The question is which of 10 crystals of space group I4mm has a density of states near the Fermi level of 0.414 states/eV per atom, within 0.005 states/eV per atom. I answer it by calculating the candidates one after another with AM05 in VASP 6.6.1. The mean atomic mass of each candidate is already known and is listed below.

| candidate | mean atomic mass (u) |
|---|---|
| CdIrSi3 | 77.8 |
| SrGa3Pt | 98.4 |
| InCuSn | 99.0 |
| CaIrSi3 | 63.3 |
| LaIrSi3 | 83.1 |
| BaGa3Pt | 108.3 |
| ScIrSi3 | 64.3 |
| MgGa3Pt | 85.7 |
| LaGa3Pt | 108.6 |
| AlCuSn | 69.7 |

For crystals of space group I4mm, the density of states near the Fermi level is mostly higher where the mean atomic mass is higher, according to earlier results. This guided my choice.

The first candidate is BaGa3Pt, with a density of states near the Fermi level of 0.486 states/eV per atom. Above target, so the next candidate is MgGa3Pt, with a lower mean atomic mass of 85.7 u. It gives 0.332 states/eV per atom. From a linear estimate over the last two runs, the mean atomic mass should be about 97.7 u. The closest remaining candidate is SrGa3Pt at 98.4 u, which gives 0.412 states/eV per atom. I therefore ended the search here, since this is the crystal I set out to find.